We have 9 selenium-doped crystals. We want one with a change in volume per atom of 0.92 %, give or take 0.20 %. Each candidate is calculated in turn, using MACE-MPA-0+D3(BJ) in MACE.

We already know the distance to the site's neighbours of every candidate from earlier calculations. Here they are.

| candidate | crystal structure | defect | mean distance to neighbours (Å) |
|---|---|---|---|
| Al2AsP | R3m | Se-doped, cell of 52 atoms | 2.5228 |
| ZrTiI2N2 | Pmm2 | Se-doped, cell of 24 atoms | 2.6739 |
| LaBr3 | P6_3/m | Se-doped, cell of 24 atoms | 3.4418 |
| MgCl2 | CdI2 type | Se-doped, +1% biaxial strain in the (0001) plane, cell of 54 atoms | 2.5580 |
| Al3GaIn2N6 | P3m1 | Se-doped, cell of 36 atoms | 2.4675 |
| PtSnS4 | P3m1 | Se-doped, cell of 24 atoms | 2.5034 |
| Ti4Bi2O11 | C2/m | Se-doped, cell of 34 atoms | 2.5348 |
| Al2In2AsP3 | Pm | Se-doped, cell of 32 atoms | 2.6270 |
| Si2N2O | Cmc2_1 | Se-doped, cell of 30 atoms | 2.2728 |

For selenium-doped crystals, past results show a trend. When the distance to the site's neighbours is larger, the change in volume per atom is mostly smaller. We let this guide the search. We start with Se-doped Al3GaIn2N6. The result is 4.16 %. Since the value exceeds the target, the next candidate should have a larger distance to the site's neighbours. This is Se-doped ZrTiI2N2, at 2.6739 Å, which yields -0.78 %. Draw a straight line through the last two results. It puts the target at a distance to the site's neighbours of about 2.6029 Å. Of the candidates left, Se-doped Al2In2AsP3 comes nearest, at 2.6270 Å. It gives -0.24 %. With the result below the target, the search moved to Se-doped PtSnS4, whose distance to the site's neighbours is smaller at 2.5034 Å, and obtained 1.02 %. That is our crystal. In total we made four runs.